Here the search runs over 11 crystals of space group P3m1 that contain sulfur: the aim is a bulk modulus of 42 GPa, within 1 GPa, and each candidate is calculated on its own with rVV10 in the unnamed plane-wave code.

For each candidate, the volume per atom has already been calculated. Those values are as follows.

| candidate | volume per atom (Å³) |
|---|---|
| VW3Se2S6 | 19.11 |
| Sn4SeS7 | 24.04 |
| Ga4TeSeS2 | 25.41 |
| ZrSnSeS3 | 24.26 |
| TaMoTe2S2 | 23.02 |
| TaW3Se2S6 | 19.62 |
| Sn4Se7S | 26.60 |
| MoSnSeS3 | 22.00 |
| V2TeSe2S | 21.61 |
| GeSnSeS3 | 22.85 |
| InGe2SbS5 | 22.68 |

The choice is guided by what earlier results show for crystals of space group P3m1 that contain sulfur: those with a larger volume per atom mostly have a lower bulk modulus.

First up is GeSnSeS3: its bulk modulus comes out at 37 GPa.

That is too low, so the next candidate should have a smaller volume per atom: MoSnSeS3, with 22.00 Å³. It gives 41 GPa.

With that result, the search has found its crystal, after two runs.